Calculations with PET-OMat-S in UPET were used to find the biaxial strain in the (010) plane that brings the volume per atom of Si4Ge3Sn2C3 (Cm) to 17.41 Å³ within 0.04 Å³. Within this data set, the setting takes the values -2.4, -1.2, 0, +1.2 and +2.4 % only.

At +1.2 %, the first calculation yields 17.63 Å³. The value obtained so far is too high, and stretching a crystal usually gives it more volume. The search therefore moved to 0 %, where the result is 17.42 Å³. This value lies within the tolerance of the target, and the search stops here.